The question for Cs2LiInCl6 (P4/mmm) is at which biaxial strain in the (001) plane its band gap reaches 0.97 eV, within 0.01 eV. I am answering it with PBEsol calculations in VASP. Runs are possible only at -1.6, -0.8, 0, +0.8 and +1.6 %, so the answer has to come from these settings.

At 0 % I get 1.01 eV.

This is too high. One run does not tell me which direction to go, so I made a second run at +1.6 %, which gives 1.07 eV.

Drawing a straight line through the last two results, I estimate the target at roughly -1.07 %. I ran the closest available setting, -0.8 %, and got 0.97 eV.

That is close enough to the target of 0.97 eV, and the search ends here.